Search over pressure for the target elastic constant C33 of NbAs (I4_1md)

For NbAs (I4_1md), the pressure is varied until the elastic constant C33 equals 219.60 GPa within 3.00 GPa. Each run is a PET-OMAD-S calculation in UPET. The accessible settings are limited to 0, 2.5, 5 and 10 GPa.

A first calculation at 0 GPa returns 195.88 GPa.

The first run used an end setting of the range and the result was too low. Only settings on one side remain. The next run uses 5 GPa, which gives 219.95 GPa. The result meets the target of 219.60 GPa within tolerance. The search ends after two runs.